Which of 9 films that contain oxygen has an ionisation energy of 9.12 eV, within 0.09 eV? We calculated the ionisation energy with PBE+D4 in VASP, one candidate at a time. All structures used here were relaxed beforehand with PBEsol. As a starting point, the table below lists the band gap of each candidate as obtained in earlier calculations.

| candidate | crystal structure | film | band gap (eV) |
|---|---|---|---|
| Ga2O3(0001) | R-3c | 13.4 Å | 2.83 |
| Bi2SeO2(101) | I4/mmm | 11.1 Å | 1.37 |
| KCaCO3F(11-20) | – | 8 Å, O at the surface | 3.92 |
| K3Ca3Se2C3O7F3(11-20) | – | 8 Å, Se at the surface | 2.80 |
| Au2O3(010) | Fdd2 | 12.8 Å | 0.26 |
| CO2(001) | P4_12_12 | 7.0 Å | 5.38 |
| Bi2TeO2(101) | I4/mmm | 11.4 Å | 0.63 |
| Si2N2O(110) | Cmc2_1 | 14.1 Å | 3.74 |
| K3Ca3C3S2O7F3(11-20) | – | 8 Å, S at the surface | 3.39 |

Earlier results establish a tendency within films that contain oxygen: those with a larger band gap mostly have a higher ionisation energy. The candidates were chosen with this in mind. We began with Bi2TeO2(101), for which the ionisation energy is 3.89 eV. The value lies below the target. The next candidate, CO2(001), has a larger band gap of 5.38 eV and gives 9.12 eV. The result lies within the tolerance, and this crystal is therefore the one sought.